## GeO2 (P3_121): share of Ge replaced by Ti required for a given lattice parameter c

This report covers a search for the share of Ge replaced by Ti that gives GeO2 (P3_121) a lattice parameter c of 6.12 Å within 0.06 Å, based on PBEsol calculations in VASP. Only 0, 33.3, 66.7 and 100 % are available as settings for the runs.

Starting at 100 %, the result is 6.27 Å. With 66.7 %, the next run gives 5.95 Å. This follows from the first run, which used the outermost setting and returned a value that was too high, so only one side of the range was left to search. Between 66.7 % and 100 % there is no further setting to try, and the target of 6.12 Å sits between their results without either being close enough. The nearest value is 6.27 Å, from 100 %. Interpolation between the two points puts the target at about 84 %.